## Screening crystals that contain magnesium for a target minimum direct gap

Calculations with HSE06+D3(BJ)-ATM in the unnamed code are used to identify which of 13 crystals that contain magnesium has a minimum direct gap of 8.160 eV, within 0.200 eV. The candidates are treated one at a time. The crystal structures used here had previously been relaxed with PBEsol. For all candidates, the mean atomic mass is available beforehand. The values are as follows.

\begin{tabular}{lrr}
\hline
candidate & structure & mean atomic mass (u) \\
\hline
MgZnSe2 & R3m & 61.9 \\
Mg2Zn3Te5 & R3m & 88.3 \\
Mg4As2Te & P-6m2 & 53.5 \\
Mg2Zn3S5 & R3m & 40.5 \\
Mg3ZnO4 & Cmmm & 25.3 \\
Mg4As2S & P-6m2 & 39.9 \\
Mg6TeSeS4 & P3m1 & 40.1 \\
Mg2ZnCdO4 & C2/m & 36.3 \\
Mg4As2Se & P-6m2 & 46.6 \\
MgScGaSnN4 & Pm & 39.2 \\
MgSiO3 & R-3 & 20.1 \\
Mg2Zn3Se5 & R3m & 64.0 \\
MgO & wurtzite & 20.2 \\
\hline
\end{tabular}

In earlier results for crystals that contain magnesium, the mean atomic mass and the minimum direct gap mostly move in opposite directions: a higher mean atomic mass goes with a smaller minimum direct gap. This is used to select candidates. For MgZnSe2, the first candidate, the calculated minimum direct gap is 2.765 eV. Since the value is too low, a candidate with a lower mean atomic mass follows, namely MgSiO3 with 20.1 u. The calculation gives 8.117 eV. Having reached the target after two runs, the search ends with this crystal.